## Which of the bismuth-doped crystals that contain tin has the wanted substitution energy

Which of 9 bismuth-doped crystals that contain tin has a substitution energy of 0.7 eV, within 0.1 eV? The substitution energy is calculated for one candidate at a time, with r2SCAN in the unnamed plane-wave code.

For each candidate, earlier calculations provide the distance to the site's neighbours. These values are given in the table.

```
candidate     crystal structure                             defect  mean distance to neighbours (Å)
GeSn2Se5S                     –  Bi-doped, sheet, cell of 27 atoms                             2.80
NaSnP                    P6_3mc         Bi-doped, cell of 24 atoms                             2.68
Si5Ge3Sn6                    Cm         Bi-doped, cell of 28 atoms                             2.88
ZnSnAs2                   I-42d         Bi-doped, cell of 32 atoms                             2.78
Si2GeSnC2                 I-4m2         Bi-doped, cell of 30 atoms                             2.52
Zn2Sn2Sb3As                  C2         Bi-doped, cell of 32 atoms                             2.82
Ge2Sn4Te3Se3                 Pm         Bi-doped, cell of 24 atoms                             3.08
GeSn2Te4                    P-1         Bi-doped, cell of 35 atoms                             3.14
ZnCuAgSnSe4                 I-4         Bi-doped, cell of 32 atoms                             2.76
```

Earlier results for bismuth-doped crystals that contain tin show a trend. Those with a larger distance to the site's neighbours mostly have a lower substitution energy. We use this to guide the choice.

First, Bi-doped NaSnP is calculated. The result is 1.1 eV. Too high. A crystal with a larger distance to the site's neighbours is next. Bi-doped GeSn2Se5S has 2.80 Å and gives 1.1 eV. The result is above the target. The next choice is Bi-doped Si5Ge3Sn6, with a larger distance to the site's neighbours of 2.88 Å. It gives 0.7 eV. This is the crystal we were looking for. No more candidates are needed.